### Determination of the biaxial strain in the (0001) plane at which Bi2Te3 (R-3m) attains a given band gap

At what biaxial strain in the (0001) plane does the band gap of Bi2Te3 (R-3m) come to 0.311 eV? A result within 0.006 eV is accepted, and each run is made with PBEsol in VASP 6.6.1. The calculations were performed on structures previously relaxed with PBE+D3(BJ). The settings at which a calculation may be performed are restricted to -2.25, -1.5, -0.75 and 0 %.

At 0 %, the calculation yields 0.186 eV.

The first run is made at an extreme setting and yields a value that is too low. The remaining settings all lie on one side of it, so −0.75 % is chosen next. The result is 0.226 eV.

The linear estimate from the last two runs is about −2.34 %. Since −2.25 % is the nearest available setting, it is chosen, and it gives 0.315 eV.

The required value, 0.311 eV, is reproduced within the tolerance, and the search is concluded.